Which strain along [010] under uniaxial stress gives TiIrO4 (Pmmm) a density of 7.671 g/cm³? The tolerance is 0.007 g/cm³. Runs with MACE-MPA-0 in MACE settle this. Each run must use one of the settings -1, 0, +1 and +2 %.

The first run, at +1 %, gives 7.622 g/cm³. The result up to now is too low. The relevant fact is that stretching a crystal usually lowers its density. This points toward −1 %. At −1 % the value is 7.715 g/cm³.

A straight line through the two latest points reaches the target at roughly −0.1 %. The setting 0 % comes closest. The run there gives 7.669 g/cm³. This value counts as a match for the target of 7.671 g/cm³. The search ends here.